A target volume per atom for In7Ni4Sb (R3m) and the biaxial strain in the (0001) plane that yields it

This search concerns In7Ni4Sb (R3m). We want its volume per atom to come to 20.79 Å³, within 0.04 Å³, by choosing the biaxial strain in the (0001) plane. Each setting is calculated with PBE in Quantum ESPRESSO 7.5. The calculations can be done only at -1.2, 0, +1.2 and +2.4 %.

We start at 0 %. The result is 20.29 Å³.

The result so far is too low. We know that stretching a crystal usually gives it more volume. So the next run uses +2.4 %. It gives 20.80 Å³.

This value is close enough to the target. No further runs are needed.

By interpolation between the runs, the value 20.79 Å³ lies at about +2.35 %.